We determine the share of Sn replaced by Pb at which FeSn2 (I4/mcm) has a lattice parameter c of 5.3652 Å. The tolerance is 0.0100 Å. Calculations use r2SCAN as implemented in VASP. Calculations are available only at 0, 25, 50, 75 and 100 %.

The first run, at 100 %, gives 5.5047 Å. At the edge of the available range, the first setting gives a value above the target. The search is thus restricted to one side. Setting 75 % is tried next and yields 5.4648 Å. The change moved toward the target but fell short. The next run goes further, to 50 %. This yields 5.4232 Å. A linear estimate from the last two runs points to about 15 %. We run the closest available setting, 25 %. This yields 5.3645 Å. It matches 5.3652 Å within the tolerance. The search ends after four runs.